# Finding the biaxial strain in the (0001) plane at which AlGaInN3 (P3m1) reaches a target minimum direct gap

To find the biaxial strain in the (0001) plane that gives AlGaInN3 (P3m1) a minimum direct gap of 0.90 eV (within 0.01 eV), I ran a series of PBE calculations in SIESTA 5.4.2. All structures used here come from an earlier relaxation with PBEsol. Only the following settings can be run: -1.5, -0.75, 0, +0.75 and +1.5 %.

At +1.5 % the result is 0.92 eV. The first run used a setting at one end of the range, and its value came out too high. That leaves only the settings on one side, so the next run uses +0.75 %. It gives 0.90 eV. That falls within the tolerance around the target, which ends the search.